This experiment determines, with PBEsol in GPAW 26.7.0, the thickness of a film with (11-20) faces at which Si3C (R3m) has a surface energy within 0.01 J/m² of 1.03 J/m². The protocol allows calculations at 5, 6.7, 8.3 and 10 Å and at no intermediate or further settings.

At 6.7 Å the first result is 1.13 J/m².

The result lies above the target. A single run cannot indicate the direction of change, so a second is made at 5 Å, returning 1.18 J/m².

This moved away from the target. Going to the other side, at 8.3 Å, gives 1.04 J/m².

That lies within the tolerance, and no further runs are needed.